Finding the pressure that gives Ba2SrZr2SnO9 (P3m1) its target mean nearest-neighbour distance

This memo tracks a search: for Ba2SrZr2SnO9 (P3m1), what pressure brings the mean nearest-neighbour distance to 2.187 Å within 0.003 Å? Each run uses PET-OMat-S+D3(BJ) in UPET 0.3.1. The choice is restricted to the settings we can actually run, which are 0, 4, 8, 12 and 16 GPa.

Our first run is at 0 GPa. It comes out at 2.249 Å. So far the result is too high. We know that pressure usually brings the atoms closer together, so that points to 4 GPa as the next setting. It gives 2.231 Å. The straight line through the two most recent runs hits the target around 13.8 GPa. At 12 GPa, the nearest available setting, we get 2.200 Å. A linear estimate from the last two points puts the target near 15.4 GPa, so we run the closest setting, 16 GPa, and get 2.186 Å. That result is within the tolerance, which wraps up the search after four runs.